**Finding the biaxial strain in the (001) plane that gives SrCa2F6 (I4/mmm) the wanted minimum optical phonon frequency**

Target for SrCa2F6 (I4/mmm): a minimum optical phonon frequency of 101.2 cm⁻¹, within 0.9 cm⁻¹. I change the biaxial strain in the (001) plane and calculate each setting with PBE in the unnamed plane-wave code. My runs have to be done at one of -2, -1, 0, +1 and +2 %.

Starting at 0 %, I get 93.9 cm⁻¹. That is too low, and one run does not tell me which way to go, so I made a second run at +1 %. It gives 88.9 cm⁻¹. By a straight line through the last two results, the target lies at about -1.5 %. I ran the nearest setting, -1 %, and got 97.9 cm⁻¹. A straight line through the last two runs reaches the target at about -1.7 %. The nearest setting available is -2 %, which gives 101.2 cm⁻¹. Close enough to 101.2 cm⁻¹. Search done.